The pressure that brings the volume per atom of MoS2 (P6_3/mmc) to 15.629 Å³ ± 0.080 Å³ is sought, using PBE+D3(BJ) in GPAW. Only the following settings are available for runs: 0, 2, 4 and 8 GPa.

A first calculation at 0 GPa yields 17.259 Å³. Pressure lowers the volume per atom. As the value is too high, 2 GPa is the next setting to try. It gives 16.684 Å³. The last two runs, joined by a straight line, meet the target at roughly 5.7 GPa. The next run is at 4 GPa: 16.258 Å³. A straight line through the last two runs reaches the target near 7.0 GPa. The nearest available setting, 8 GPa, gives 15.609 Å³. The target is met within the tolerance, which ends the search.